This search covers 11 crystals that contain tantalum. It looks for a density of states near the Fermi level of 0.686 states/eV per atom, within 0.040 states/eV per atom. Each run is a PBE calculation in FLEUR for a single candidate. Each crystal structure was first relaxed with PBEsol. The present values were calculated afterwards.

For each candidate, the mean atomic mass is already known. It is given below.

```
candidate   structure  mean atomic mass (u)
CaTa2Pb2       P4/nmm                163.28
TaCrN2          P-6m2                 65.24
TaCoRuMo         Pmmm                109.23
TaMoC2           R-3m                 75.23
TaWN             P3m1                126.27
Ta2Be          I4/mcm                123.64
ZrTa2IrSi4         Pm                 94.71
TaW3N4           Pmm2                 98.56
TiTaRu2          Pmma                107.74
Hf3Ta2           P3m1                179.47
TaWN2           P-6m2                 98.20
```

The choice of candidates relies on earlier results for crystals that contain tantalum. There, the density of states near the Fermi level mostly rises with the mean atomic mass. Those with a higher mean atomic mass mostly have a higher density of states near the Fermi level.

First, TaMoC2 is tried. Its density of states near the Fermi level is 0.438 states/eV per atom.

The last result is too low. A crystal with a higher mean atomic mass is next. This is TaW3N4, with a mean atomic mass of 98.56 u. It gives 0.437 states/eV per atom.

With TaW3N4, the value moved the wrong way. So the mean atomic mass alone does not decide the outcome. Since the value is too low, Ta2Be follows. Its mean atomic mass of 123.64 u is higher. The calculation gives 0.693 states/eV per atom.

This crystal matches the target of 0.686 states/eV per atom. The search is complete after three runs.